# Screening crystals of space group P3m1 that contain nitrogen by minimum direct gap

Here, 8 crystals of space group P3m1 that contain nitrogen are candidates. One of them should have a minimum direct gap of 3.313 eV, within 0.090 eV. The candidates are calculated one by one with PBEsol, using CP2K. For the structures, an earlier relaxation with PBE was used.

The mean atomic mass of each candidate is available beforehand. It is shown here.

```json
[
  {"candidate": "Al7InN8", "mean atomic mass (u)": 26.0},
  {"candidate": "YAl7N8", "mean atomic mass (u)": 24.4},
  {"candidate": "Al7BN8", "mean atomic mass (u)": 19.5},
  {"candidate": "Al7GaN8", "mean atomic mass (u)": 23.2},
  {"candidate": "Ga2InBN4", "mean atomic mass (u)": 40.1},
  {"candidate": "AlGaBN3", "mean atomic mass (u)": 24.9},
  {"candidate": "ScAlGaN3", "mean atomic mass (u)": 30.6},
  {"candidate": "ScGa2InN4", "mean atomic mass (u)": 44.4}
]
```

It has been found for crystals of space group P3m1 that contain nitrogen that, where the mean atomic mass is higher, the minimum direct gap is mostly smaller. This guides the search.

A first calculation is made for Al7InN8. It gives 1.336 eV. Too low a value is found. Next comes Al7BN8, whose mean atomic mass is lower, at 19.5 u. The result is 3.886 eV. By a linear estimate, a mean atomic mass of about 21.0 u is needed. The closest remaining candidate is Al7GaN8 (23.2 u). The result is 3.251 eV. This crystal is accordingly the one looked for, and no further crystals are examined.